Problem: at which share of Al replaced by Ga does the band gap of Al2O3 (C2/m) reach 4.148 eV, within 0.200 eV? Calculations with GLLB-SC in GPAW 26.7.0 answer this. The crystal structures were relaxed beforehand with another method, PBE. The setting must be one of 0, 25, 50, 75 and 100 %, as no other runs are possible.

To begin, 50 % is tried, giving 5.551 eV.

One run cannot tell which way lowers the value, so the next is at 100 %. It gives 4.151 eV. That result is close enough to the target of 4.148 eV, and the search stops after two runs.